Calculations with PBEsol in GPAW 26.7.0 are used, one candidate at a time, to find which of 14 crystals that contain tin reaches a volume per atom of 26.4 Å³, allowing 1.0 Å³. What is known beforehand is the mean atomic mass of each candidate, as given below.

| candidate | structure | mean atomic mass (u) |
|---|---|---|
| SnSe2 | CdI2 type | 92.22 |
| SnTe | rock salt | 123.16 |
| Ti3Sn | Fm-3m | 65.58 |
| SnTe | zinc blende | 123.16 |
| Nb3Sn | Pm-3n | 99.36 |
| SnS2 | CdI2 type | 60.94 |
| CsSnI3 | cubic perovskite | 126.46 |
| SnO | P4/nmm | 67.35 |
| AuSn | NiAs type | 157.84 |
| SnSb | rock salt | 120.23 |
| SnO2 | rutile | 50.24 |
| SnSe | rock salt | 98.84 |
| SnSeS | P3m1 | 76.58 |
| Ti3Sn | Cu3Au type | 65.58 |

The choice is guided by earlier results for crystals that contain tin, in which the mean atomic mass and the volume per atom mostly rise together.

1. The crystal Ti3Sn (Cu3Au type) comes first, and its volume per atom turns out to be 17.3 Å³.
2. To bring the result up, a crystal with a higher mean atomic mass is needed, and SnSe2, with a mean atomic mass of 92.22 u, gives 26.1 Å³.

This result lies within the tolerance, and the crystal is the one sought.